**CsSnI3 (cubic perovskite): biaxial strain in the plane normal to [001] required for a given volume per atom**

For CsSnI3 (cubic perovskite), the volume per atom is to be brought to 50.79 Å³, within 0.10 Å³, by choice of biaxial strain in the plane normal to [001]. Each run is a calculation with PBE in the unnamed plane-wave code. Admissible settings: 0, +0.6, +1.2, +1.8 and +3 %. No intermediate values can be computed.

The search begins at 0 %, where the value is 49.33 Å³.

The current result is too low. It is known that stretching a crystal usually gives it more volume. The search therefore moves to +1.2 %, which yields 50.49 Å³.

The last step went the right way but not far enough, so the next run is at +1.8 %, further on. It gives 51.01 Å³.

Between +1.2 % and +1.8 % there is no further setting, and the target 50.79 Å³ falls between their results. Neither is within the tolerance. The best available setting is +1.8 %, which gives 51.01 Å³. Interpolating linearly gives an estimate of about +1.55 %.